Searching over the biaxial strain in its plane for a target film height in NbInS3 (single layer)

The task is to find the biaxial strain in its plane at which NbInS3 (single layer) has a film height of 6.283 Å, within 0.007 Å. The calculations are carried out with LDA in VASP. The runs are restricted to -0.75, 0, +0.75 and +1.5 %, and no other settings can be used.

The first run, at 0 %, gives 6.226 Å. This lies below the target, and one point alone does not tell us which way to move. At +0.75 % we obtain 6.180 Å. From a straight line through the two most recent points, the target lies near -0.93 %. At -0.75 %, the nearest available setting, the result is 6.278 Å. This result is close enough to the target, so no further runs are needed.